**Targeting a prescribed mean nearest-neighbour distance of Y4MgZnSe8 (F-43m) via the pressure**

The target is a mean nearest-neighbour distance of 2.6436 Å ± 0.0020 Å for Y4MgZnSe8 (F-43m). The pressure is varied and each setting is evaluated with PBE in VASP. Calculations are available only at the following settings: 0, 0.5, 1 and 2 GPa.

The first setting, 0 GPa, yields 2.6544 Å.

The result so far is too high. Given that pressure usually brings the atoms closer together, 1 GPa is chosen next and yields 2.6351 Å.

From a straight line through the last two runs, the target lies at about 0.56 GPa. The run at 0.5 GPa, the closest available setting, gives 2.6445 Å.

This lies within the tolerance, and the search ends.

All runs described above are listed below in the order performed.

| pressure (GPa) | mean nearest-neighbour distance (Å) |
|---|---|
| 0 | 2.6544 |
| 1 | 2.6351 |
| 0.5 | 2.6445 |